For MoSe2 (P6_3/mmc), the band gap should reach 0.97 eV, within 0.03 eV. The number of layers needed is found with r2SCAN in GPAW 26.7.0. The crystal structures come from an earlier relaxation with PBE+D3(BJ). Calculations are available only at 1, 2, 3 and 4 layers.

At 2 layers, the first run gives 1.23 eV. This is too high, and one run does not show which way to go, so a second run follows at 3 layers. It gives 1.04 eV. The last step went the right way but not far enough, so the next run is at 4 layers. It gives 0.97 eV. This is within the tolerance, so the search ends after three runs.